# Al2AsP (R3m): adjusting biaxial strain in the (0001) plane to reach a given electronic permittivity

This entry determines, by PBEsol calculations in VASP 6.6.1, the biaxial strain in the (0001) plane at which Al2AsP (R3m) attains an electronic permittivity of 8.901 within 0.005. The available settings are limited to -1, -0.5, 0, +0.5 and +1 %. No other settings can be run.

I start at -0.5 % and obtain 8.884.

That is too low, and one run does not show which way to go, so I make a second run at -1 %. It gives 8.869.

A straight line through the last two runs reaches the target at about +0.07 %. The nearest setting available is 0 %, which gives 8.903.

This meets the target of 8.901 within the tolerance, so no further run is needed.